### The strain along [100] under uniaxial stress at which Ga2SiS (I-42d) attains a prescribed volume per atom

The aim is to determine the strain along [100] under uniaxial stress at which the volume per atom of Ga2SiS (I-42d) reaches 21.451 Å³ to within 0.010 Å³. The question is addressed through calculations with PBEsol in the unnamed plane-wave code. Runs were possible at -1, 0, +1 and +2 % only, and the discussion below is confined to these settings.

The search begins at 0 %, where the result is 21.322 Å³.
At +1 %, the calculation gives 21.389 Å³. This setting was selected because the preceding value was too low and because stretching a crystal usually gives it more volume.
Drawing a straight line through the two most recent results, the target would be met at approximately +1.9 %. The calculation is therefore made at +2 %, the nearest available setting, and gives 21.458 Å³.
The deviation from the target is within the tolerance. The search is accordingly complete after three runs.